Among 10 films with (110) faces that contain nitrogen, which reaches a density of states near the Fermi level of 0.39 states/eV per atom to within 0.02 states/eV per atom? Calculations with VASP at the PBEsol level, one crystal at a time, decide it. Earlier calculations give the mean nearest-neighbour distance of each candidate:

| candidate | crystal structure | film | mean nearest-neighbour distance (Å) |
|---|---|---|---|
| Ti4CN3(110) | P4/mmm | 10.6 Å | 2.06 |
| TiMoN(110) | Imma | 5.9 Å | 1.96 |
| ZrHfNbN3(110) | I4mm | 8.9 Å | 2.17 |
| V2N(110) | I4_1/amd | 7.0 Å | 1.90 |
| ScN(110) | rock salt | 7.9 Å | 2.15 |
| Nb2Cr2CN(110) | P4mm | 8.6 Å | 2.01 |
| MgTa2CdN4(110) | – | 9 Å, Cd at the surface | 2.13 |
| Zr2HfN3(110) | I4/mmm | 9.1 Å | 2.19 |
| Ti2SnBrN3(110) | P4/mmm | 6.5 Å | 2.16 |
| SrCaN(110) | P2/m | 9.5 Å | 2.39 |

Earlier results for films with (110) faces that contain nitrogen show that those with a larger mean nearest-neighbour distance mostly have a lower density of states near the Fermi level, which guides the choice.

The search begins with V2N(110), at 0.95 states/eV per atom. Since the value is too high, we pick Zr2HfN3(110) with its larger mean nearest-neighbour distance (2.19 Å) and obtain 0.38 states/eV per atom. That is within tolerance. This crystal is the one looked for, and the search ends.